Using r2SCANh in VASP, we calculated the band gap of one candidate at a time, looking among 13 crystals of three elements for a value of 3.6 eV within 0.2 eV. The structures used here had first been relaxed with a different method, PBE. For every candidate, the mean atomic mass had been known beforehand. The table below gave it.

| candidate | mean atomic mass (u) |
|---|---|
| GeSnO3 (Amm2) | 48 |
| ZrTiSe4 (P2_1) | 76 |
| Pb2TeSe (P3m1) | 155 |
| TaAlO4 (P-4m2) | 45 |
| SrTiO3 (I4/mcm) | 37 |
| Zn4SeS3 (Amm2) | 55 |
| ScInO3 (P6_3/mmc) | 42 |
| ZrHfO4 (P-4m2) | 56 |
| LuInO3 (R32) | 68 |
| Ba2MgF6 (P-3m1) | 46 |
| SrTiO3 (R3m) | 37 |
| SrSnO3 (I4/mcm) | 51 |
| Cs5Sr2As3 (I4/mmm) | 106 |

For crystals of three elements, earlier results indicated that a higher mean atomic mass mostly went with a smaller band gap. We used this to choose among the candidates. Starting with TaAlO4, we found a band gap of 4.2 eV. Being too high, the result led to the choice of ZrHfO4, a crystal with a higher mean atomic mass of 56 u, which yielded 5.7 eV. For ZrHfO4, the result went the wrong way despite the rule of thumb. Clearly mean atomic mass was not all that mattered, and the search continued. Since the last result was too high, a candidate with a higher mean atomic mass was taken. For ZrTiSe4 (76 u), 0.8 eV was obtained. From the last two results, a linear estimate gave a mean atomic mass of about 65 u. Of those not yet calculated, LuInO3 was nearest at 68 u. It gave 3.7 eV. With the value inside the tolerance around the target of 3.6 eV, this crystal was the answer, found after four runs.